## Crystals with the cubic perovskite structure that contain oxygen: picking a crystal with the desired bulk modulus

The task is to find, among 12 crystals with the cubic perovskite structure that contain oxygen, one whose bulk modulus is 175.3 GPa within 1.0 GPa. The bulk modulus comes from MACE-MPA-0 calculations in MACE, run for one candidate at a time. Here is the volume per atom of each candidate, taken from earlier calculations:

```json
[
  {"candidate": "NaNbO3", "volume per atom (Å³)": 12.9},
  {"candidate": "ZrSnO3", "volume per atom (Å³)": 14.7},
  {"candidate": "NbPbO3", "volume per atom (Å³)": 14.0},
  {"candidate": "RbNbO3", "volume per atom (Å³)": 13.8},
  {"candidate": "SrPbO3", "volume per atom (Å³)": 15.8},
  {"candidate": "PbZrO3", "volume per atom (Å³)": 14.9},
  {"candidate": "CsNbO3", "volume per atom (Å³)": 14.6},
  {"candidate": "YTiO3", "volume per atom (Å³)": 11.8},
  {"candidate": "LiNbO3", "volume per atom (Å³)": 12.7},
  {"candidate": "AlBiO3", "volume per atom (Å³)": 11.0},
  {"candidate": "KNbO3", "volume per atom (Å³)": 13.4},
  {"candidate": "YGaO3", "volume per atom (Å³)": 11.3}
]
```

The choice follows a trend seen in earlier results for crystals with the cubic perovskite structure that contain oxygen: those with a larger volume per atom mostly have a lower bulk modulus. Starting with KNbO3, the calculated bulk modulus is 159.1 GPa. To bring the value up, the next candidate has a smaller volume per atom: LiNbO3 (12.7 Å³). The result is 177.4 GPa. A straight line through the last two results puts the target at a volume per atom of about 12.8 Å³. Of the remaining candidates, NaNbO3 comes closest with 12.9 Å³, and it gives 175.2 GPa. That result is within the tolerance of the target, so this is the crystal the search was after.